# Searching crystals that contain germanium for a given density of states near the Fermi level

The question is which of 9 crystals that contain germanium has a density of states near the Fermi level of 0.28 states/eV per atom, within 0.02 states/eV per atom. I calculated the density of states near the Fermi level one candidate at a time with PBE in the unnamed plane-wave code. From earlier calculations I already had the volume per atom of each candidate:

| candidate | structure | volume per atom (Å³) |
|---|---|---|
| GeSnPb6 | P-42m | 40.335 |
| Ni2Pd2SiGe | P-6m2 | 13.366 |
| Ni2SiGe | P2_1/m | 12.983 |
| Fe3Ge | Cu3Au type | 12.029 |
| ZnGeP2 | R3m | 20.713 |
| Mn2Co4HgGe | R-3m | 12.567 |
| Ge2PbC | P-6m2 | 21.724 |
| Si3Ge2Sn2C3 | R3m | 17.168 |
| PdIr3Si2Ge2 | Pm | 15.392 |

I chose the next candidate using a trend from earlier results: for crystals that contain germanium, a larger volume per atom mostly means a lower density of states near the Fermi level.

The first candidate is Ni2Pd2SiGe, and its density of states near the Fermi level comes out as 0.60 states/eV per atom.

This is too high, so a crystal with a larger volume per atom is next: Ge2PbC, with 21.724 Å³. It gives 0.14 states/eV per atom.

Fitting a straight line to the last two results, the target should be at a volume per atom of roughly 19.180 Å³. The closest remaining candidate is ZnGeP2 (20.713 Å³), which gives 0.13 states/eV per atom.

That result for ZnGeP2 goes against the trend, so the volume per atom alone doesn't decide it. I continued from this point. To bring the value up, PdIr3Si2Ge2 is chosen for its smaller volume per atom (15.392 Å³). Result: 0.28 states/eV per atom.

So this is the crystal I was looking for.